A maximum gap near the Fermi level of 3.758 eV, to within 0.100 eV, is sought among 10 indium-doped crystals. One candidate at a time is calculated with PBEsol in VASP. Values of the distance to the site's neighbours are available for all candidates from earlier calculations. They are set out in the following table.

```
candidate  crystal structure                      defect  mean distance to neighbours (Å)
GaAl3N4                 P3m1  In-doped, cell of 32 atoms                             2.08
MgZnSe2                I-42d  In-doped, cell of 32 atoms                             2.72
Mg2TiGeO6                 R3  In-doped, cell of 40 atoms                             2.14
HfTiSi2C4               P3m1  In-doped, cell of 32 atoms                             2.20
GaAl3As4               P-43m  In-doped, cell of 32 atoms                             2.61
Al5BN6                    R3  In-doped, cell of 48 atoms                             2.12
Cd2SeS                  P3m1  In-doped, cell of 36 atoms                             2.58
Cs2PdCl4              P4/mmm  In-doped, cell of 28 atoms                             2.63
CdTe                wurtzite  In-doped, cell of 36 atoms                             2.90
Sc2CdO4                  R3m  In-doped, cell of 28 atoms                             2.16
```

For indium-doped crystals, a smaller maximum gap near the Fermi level has mostly been found together with a larger distance to the site's neighbours in earlier results, and candidates are chosen on this basis.

The search is begun with In-doped Cd2SeS, for which 0.510 eV is obtained.

As the value lies below the target, In-doped Al5BN6 is selected, having a smaller distance to the site's neighbours of 2.12 Å. It gives 3.779 eV.

This is the crystal that was sought, and the search ends after two runs.